**Search among crystals of two elements for a given bulk modulus**

Which of the 11 crystals of two elements has a bulk modulus of 319.36 GPa, within 9.00 GPa, is found by calculating candidates in turn with PET-OMat-S in UPET 0.3.1. For each candidate, the mean nearest-neighbour distance is already available from previous calculations:

| candidate | structure | mean nearest-neighbour distance (Å) |
|---|---|---|
| MnCu3 | P4/mmm | 2.56 |
| PtRu4 | I4/mmm | 2.63 |
| BaO | rock salt | 2.81 |
| Mg3Sc | Cu3Au type | 3.19 |
| Cd7Pb | P4/mmm | 3.19 |
| MoN | NiAs type | 2.18 |
| HfS2 | Pca2_1 | 2.53 |
| YCl3 | ReO3 type | 2.64 |
| Ti3Mo4 | C2/m | 2.66 |
| NiSe | P4_2/mmc | 2.33 |
| Pd7W | Fm-3m | 2.78 |

For crystals of two elements, earlier results indicate that the bulk modulus is mostly lower where the mean nearest-neighbour distance is larger. The choice of candidates follows this trend.

Cd7Pb is calculated first and gives 36.05 GPa.

Since the value is below the target, we move to a smaller mean nearest-neighbour distance and take NiSe, whose mean nearest-neighbour distance is 2.33 Å. The result is 82.71 GPa.

The value is below the target. The next candidate, MoN, has a smaller mean nearest-neighbour distance of 2.18 Å and yields 323.84 GPa.

This crystal meets the target 319.36 GPa within the tolerance, so it is the one sought. The search ends after three runs.